Finding the biaxial strain in the (001) plane that gives Sc4InN5 (I4/mmm) a chosen mean nearest-neighbour distance

The aim is to find the biaxial strain in the (001) plane at which the mean nearest-neighbour distance of Sc4InN5 (I4/mmm) reaches 2.2393 Å, within 0.0005 Å. Calculations with PBE in VASP answer this. Each calculation must use one of the settings -0.75, 0, +0.75 and +1.5 %. Settings outside this list are not available.

The first run, at 0 %, gives 2.2433 Å. Since the value is too high and one run gives no direction, the next run is at +0.75 %. It yields 2.2395 Å. This value is within the tolerance. The search ends after two runs.